For BePdF6 (R-3), the effective hole mass depends on biaxial strain in the (0001) plane. The aim is a value of 3.343 mₑ, within 0.010 mₑ. The calculations are done with PBE in GPAW. The settings at which a calculation may be performed are restricted to -3.6, -2.4, -1.2 and 0 %.

The search begins at 0 %. There the value is 3.132 mₑ. The first run used a setting at one end of the range. Its result was too low. Only settings on one side remain. The next run uses -2.4 %. It gives 3.274 mₑ.

A linear estimate from the last two runs points to about -3.6 %. The run at -3.6 % is the nearest possible. Its value is 3.345 mₑ. The target is 3.343 mₑ, and this is within the tolerance. We stop here.